Using PBE in SIESTA, I searched for the pressure at which AlCu2Au (Heusler) has a volume per atom of 13.48 Å³, within 0.03 Å³. My runs can be set up at 0, 2.5, 5 and 7.5 GPa and nowhere else.

My first run was at 0 GPa, and the result is 14.18 Å³. The current value is too high. From physics, pressure lowers the volume per atom. The next setting is therefore 5 GPa, and there the value is 13.66 Å³. The linear estimate from the last two runs is about 6.7 GPa. I used 7.5 GPa, the nearest setting available, and it gives 13.48 Å³. This is within the tolerance, so I ended the search here.